This section looks among 13 crystals that contain rubidium for one whose longitudinal speed of sound lies within 0.2 km/s of 2.6 km/s. Each candidate was calculated in turn with MACE-MPA-0 in MACE. The search draws on the known mean atomic mass of each candidate, given in this table.

<table>
<tr><th>candidate</th><th>structure</th><th>mean atomic mass (u)</th></tr>
<tr><td>Rb2SeBr6</td><td>Fm-3m</td><td>81.04</td></tr>
<tr><td>Rb2Y2S3O</td><td>Pm</td><td>57.62</td></tr>
<tr><td>RbGaSiO4</td><td>P6_3</td><td>35.32</td></tr>
<tr><td>RbHf2GaO6</td><td>P4/mmm</td><td>60.82</td></tr>
<tr><td>RbPb2AsBr2</td><td>P-6m2</td><td>122.43</td></tr>
<tr><td>RbBiSe2</td><td>R-3m</td><td>113.10</td></tr>
<tr><td>Rb2TeBr6</td><td>Fm-3m</td><td>86.44</td></tr>
<tr><td>CsRb5Br2O2</td><td>I4/mmm</td><td>75.21</td></tr>
<tr><td>RbHf2InO6</td><td>P4/mmm</td><td>65.33</td></tr>
<tr><td>RbLiTaNbO6</td><td>R3m</td><td>46.23</td></tr>
<tr><td>RbK2AuO</td><td>P4/mmm</td><td>75.33</td></tr>
<tr><td>RbNaO2</td><td>Pmmn</td><td>35.11</td></tr>
<tr><td>RbHf2AlO6</td><td>P4/mmm</td><td>56.54</td></tr>
</table>

The choice was guided by earlier results for crystals that contain rubidium, in which a higher mean atomic mass mostly came with a lower longitudinal speed of sound.

A first calculation for RbGaSiO4 gave 5.5 km/s. As the result was above the target, the next candidate needed a higher mean atomic mass. Rb2TeBr6, with 86.44 u, gave 2.0 km/s. From the last two results, a linear estimate pointed to a mean atomic mass of about 77.68 u. Among the remaining candidates, RbK2AuO was closest, with 75.33 u, and its result was 2.7 km/s. Its value matches the target of 2.6 km/s within the tolerance, so this is the crystal I was looking for.